Which of 8 crystals of space group Pa-3 has a mean nearest-neighbour distance of 2.45 Å, within 0.03 Å? To answer this, the mean nearest-neighbour distance is computed for each candidate in turn, with MACE-MPA-0 in MACE.

The following table gives the known mean atomic mass of every candidate.

| candidate | mean atomic mass (u) |
|---|---|
| PtS2 | 86.4 |
| SnSe2O6 | 41.4 |
| VS2 | 38.4 |
| FeSe2 | 71.3 |
| MnS2 | 39.7 |
| HgO2 | 77.5 |
| MnTe2 | 103.4 |
| PtAs2 | 115.0 |

Among crystals of space group Pa-3, earlier calculations indicate that those with a higher mean atomic mass generally also have a larger mean nearest-neighbour distance, and the selection was made on this basis. The first candidate is VS2, with a calculated mean nearest-neighbour distance of 2.40 Å. This result is too low, so a crystal with a higher mean atomic mass is taken next: SnSe2O6, with 41.4 u. It gives 1.77 Å. Contrary to the rule of thumb, SnSe2O6 gives a value further from the target. The mean atomic mass is therefore not the sole factor, and the search goes on. To raise the result, a candidate with a higher mean atomic mass is selected: MnTe2 (103.4 u), giving 2.76 Å. By a straight line through the last two points, the target corresponds to a mean atomic mass of about 84.0 u. PtS2, with 86.4 u, is the closest of the remaining crystals and gives 2.44 Å. As the result lies within the tolerance, the search ended with this crystal.